At which biaxial strain in the (0001) plane does the volume per atom of Si7Sn3 (R3m) reach 22.99 Å³, within 0.04 Å³? We answer this with calculations using LDA in CP2K. Only the settings -0.75, 0, +0.75 and +1.5 % can be used for the runs, so we have to pick from this list.

For a start, we try 0 %, which gives 23.25 Å³. So far the value is too high. Here some physics helps: stretching a crystal usually gives it more volume. Following that, we try -0.75 % and get 22.97 Å³.

This result is within the tolerance, and we are done after two runs. For exactly 22.99 Å³, interpolation between the runs gives a setting of about -0.696 %.